# Finding the right biaxial strain in the (001) plane for the volume per atom of W4Te7Se (Pm)

The goal is to find the biaxial strain in the (001) plane at which the volume per atom of W4Te7Se (Pm) comes to 25.74 Å³, give or take 0.04 Å³. The tool for this is r2SCAN+D3(BJ), run in VASP 6.6.1. The calculations could be run only at 0, +1.5, +3 and +4.5 %.

We start at +4.5 %. The result is 26.27 Å³.
So far the value is too high. Physics tells us that stretching a crystal usually gives it more volume. That points the search toward +3 %. The run there gives 26.03 Å³.
A linear estimate from the last two runs puts the target near +1.2 %. We run at +1.5 %, the nearest setting. The result is 25.76 Å³.
This meets the target closely enough, and the search ends.